The task: find the shear strain ε_xy at which ZnSe (zinc blende) has an energy above the undeformed crystal of 1.3 meV/atom, give or take 0.2 meV/atom. Each trial is a PBEsol calculation run in the unnamed code. Only the settings +0.29, +0.57, +0.86, +1.14, +1.43, +1.71 and +2 % are open to us, so we work with these.

The first run, at +1.43 %, gives 2.3 meV/atom.

The current value is too high, and the energy rises as the crystal is deformed further. Both together point to +0.57 % as the next setting. Running it gives 0.4 meV/atom.

Now the target is bracketed by +0.57 % and +1.43 %. We pick +1.14 %, between the two, and get 1.4 meV/atom.

That is within the tolerance of the target, so no further runs are needed.

For reference, here are all the runs from this exercise, in the order they were carried out.

```
strain (%)	energy above the undeformed crystal (meV/atom)
1.43	2.3
0.57	0.4
1.14	1.4
```